The question was what strain along [0001] under uniaxial stress brings the density of ZnSiO3 (R32) to 5.33 g/cm³, give or take 0.01 g/cm³. I searched for the answer with PBEsol in VASP 6.6.1. Of all the settings, only -3, -2, -1 and 0 % are open to me for runs.

The first calculation was at 0 %. It came out at 5.27 g/cm³.

The last result was too low, and since stretching a crystal usually lowers its density, −2 % was the sensible next setting. That run gave 5.33 g/cm³.

That falls within the tolerance, so I did not need further runs. It took two runs in all.